You wanted to know what biaxial strain in the (001) plane brings the mean nearest-neighbour distance of AlPS4 (P-42c) to 2.0983 Å, give or take 0.0006 Å. I ran PET-MAD-S 1.6+D3(BJ) calculations in UPET to find out. I should mention that I'm limited to 0, +1, +2 and +3 %, and runs at any other setting aren't possible.

At +3 %, the starting point, the result was 2.1021 Å.

Because stretching a crystal usually moves its atoms apart, a value that is too high tells you which side of the range to search. I therefore went to +1 % and got 2.0944 Å.

Fitting a straight line to the last two runs points to about +2.0 %. The run at +2 %, as close to that as the settings allow, gave 2.0981 Å.

That falls within the tolerance, so no further runs were needed.